The aim is to find the share of Si replaced by Sb that gives LaTi3Si4 (Pm) a lattice parameter a of 5.385 Å, within 0.009 Å. This is worked out with a series of calculations using r2SCAN in VASP. The choice is limited to the settings that can actually be calculated, namely 0, 6.25, 12.5 and 25 %.

To begin with, a run at 6.25 % gives 5.284 Å. It is too low so far, but one run alone cannot tell us which way to move. A second run at 0 % gives 5.202 Å. Drawing a straight line through the last two results puts the target near 13.9 %. We take 12.5 %, the closest setting on offer, and get 5.314 Å. The linear estimate from the last two runs is about 20.4 %. The nearest setting to that is 25 %, and the run there gives 5.389 Å. That is close enough, and the search ends.